The question is which of 12 crystals of space group C2 reaches a band gap of 4.3 eV within 0.1 eV. Each candidate gets its own PW91 calculation in SIESTA 5.4.2.

The volume per atom of each candidate is known from earlier calculations:

| candidate | volume per atom (Å³) |
|---|---|
| MgZnO2 | 12.3 |
| ZnCu2SnSe2S2 | 22.3 |
| CO2 | 9.3 |
| Si3SnO8 | 14.7 |
| ZnIn4CdSe8 | 28.9 |
| Si2GeO6 | 12.9 |
| ScInSi2O7 | 12.1 |
| ZrSi2GeO8 | 16.0 |
| Ge3SnO8 | 15.1 |
| Y2TaNbO8 | 12.5 |
| Si2GeSnO8 | 14.9 |
| Si2GeCO8 | 11.8 |

I rely on a trend seen in earlier results for crystals of space group C2: those with a larger volume per atom mostly have a smaller band gap.

I start with ZnIn4CdSe8, which gives 0.8 eV.

The value falls short, so the next candidate is ZrSi2GeO8, with the smaller volume per atom of 16.0 Å³. I get 4.2 eV.

The result is close enough to 4.3 eV, which makes this the crystal I was after.